For Si3C (P3m1), the biaxial strain in the (0001) plane is varied until the mean nearest-neighbour distance comes within 0.001 Å of 2.027 Å, with each setting calculated in GPAW at the PBEsol level. Calculations can be performed only at -1, -0.5, 0, +0.5 and +1 %.

The first run is made at 0 % and gives 2.021 Å.

Because stretching a crystal usually moves its atoms apart and the current value is too low, +1 % is chosen for the next run. It yields 2.027 Å. The target is thereby met within the tolerance, so no further runs are made.